Using the unnamed code with PBEsol, the workflow calculates the Young's modulus of 11 crystals that contain carbon one by one until it finds a value of 244.1 GPa, within 20.0 GPa. For each candidate, the formation energy is known from previous calculations. The values are as follows.

```
candidate           formation energy (eV/atom)
ZrCoBC (P4/nmm)                         -0.689
Nb2MoCN2 (P-6m2)                        -0.767
Nb2MoCN2 (I4/mmm)                       -0.745
Hf6Ta2Si2GeC (C2)                       -0.521
Ta3AlC (Pm-3m)                          -0.143
SrScC4 (C2/m)                           -0.007
TaVC2 (R-3m)                            -0.578
Mn6AlNiC2 (P4/mmm)                      -0.084
Ti2Ta2VC5 (R-3m)                        -0.762
Ni2BC (C2/m)                             0.122
TiAlC2 (P4/mmm)                         -0.104
```

Since, among crystals that contain carbon, the Young's modulus has mostly been lower where the formation energy is higher, the workflow takes this into account when choosing the next candidate.

The search starts with Ti2Ta2VC5, and the calculation gives 529.5 GPa.

Since the result lies above the target, a crystal with a higher formation energy is taken next: Ta3AlC, at -0.143 eV/atom, which gives 49.9 GPa.

This is too low, so the next candidate should have a lower formation energy. The choice is Hf6Ta2Si2GeC, whose formation energy is -0.521 eV/atom, and it gives 284.1 GPa.

After three runs, the workflow stops without a crystal that meets the target of 244.1 GPa. The results and the search rule both point to a formation energy between -0.521 eV/atom and -0.143 eV/atom, but no candidate left untried lies there. Of the crystals computed, Hf6Ta2Si2GeC came nearest, with 284.1 GPa.